Search over biaxial strain in the (001) plane for a target volume per atom of C (diamond)

The aim is a volume per atom of 5.436 Å³ for C (diamond), within 0.020 Å³, and the biaxial strain in the (001) plane needed for it is determined by calculation (AIREBO, LAMMPS 22 Jul 2025). Only the settings -2, -1, 0, +1 and +2 % are available for the runs.

A first run was made at +2 %, giving 5.822 Å³. It is known that stretching a crystal usually gives it more volume. As the current value is too high, +1 % is chosen for the next run, and a value of 5.724 Å³ is obtained. According to a straight line through the last two points, the target lies at about -1.9 %. A run at the nearest setting, -2 %, yielded 5.431 Å³. As the target is reached within the tolerance, the search is stopped. Three runs were made in all.

For reference, the runs are tabulated below in the sequence in which they were performed.

```
strain (%)	volume per atom (Å³)
2	5.822
1	5.724
-2	5.431
```